Finding a crystal with a given minimum direct gap among crystals that contain aluminium

The goal is a minimum direct gap of 2.92 eV, within 0.09 eV. The candidates are 8 crystals that contain aluminium. We compute them one by one using G0W0@PBE in VASP. Before these calculations, the crystal structures had been relaxed. The method for that was r2SCAN. Each candidate comes with a known mean atomic mass. The table shows these values.

| candidate | structure | mean atomic mass (u) |
|---|---|---|
| AlGa5As4P2 | Pmm2 | 61 |
| Sc3AlN4 | P-43m | 27 |
| Sr2AlSbO6 | Fm-3m | 42 |
| AlGa2As3 | I-4m2 | 65 |
| AlIn3N4 | P3m1 | 53 |
| Al2SbAs | R3m | 63 |
| Al2InSb2As | Cm | 81 |
| AlAs | zinc blende | 51 |

We can lean on earlier results for crystals that contain aluminium. In those, the minimum direct gap is mostly smaller where the mean atomic mass is higher. So we pick candidates with that in mind.

We start with AlIn3N4. The result is 0.70 eV. Too low. We move to Sc3AlN4, whose mean atomic mass is lower at 27 u. That gives 3.50 eV. The result is too high, so the next mean atomic mass should be higher. Sr2AlSbO6 has 42 u. It gives 4.31 eV. That is a step back. Sr2AlSbO6 moved away from the target, against the trend. So the mean atomic mass alone does not decide it. We need a lower value, so we move to a higher mean atomic mass. AlAs has 51 u and gives 2.98 eV. This is close enough to 2.92 eV. So this crystal is the one we wanted.